On the choice of share of W replaced by Mo that gives WO3 (P6/mmm) a desired lattice parameter a

For WO3 (P6/mmm), the aim is to find the share of W replaced by Mo at which the lattice parameter a comes to 7.385 Å within 0.001 Å. Calculations with PBEsol, carried out in VASP 6.6.1, settle the matter. Runs are possible at no settings other than 0, 33.3, 66.7 and 100 %, so the question can be answered only to within the spacing of this set.

At 0 %, the starting point, the result is 7.407 Å. The search began at an end of the available settings, where the result proved too high. With every remaining option on the opposite side, the natural next step was 66.7 %, and it produced 7.386 Å. This meets the target 7.385 Å within the tolerance, which concludes the search after two runs.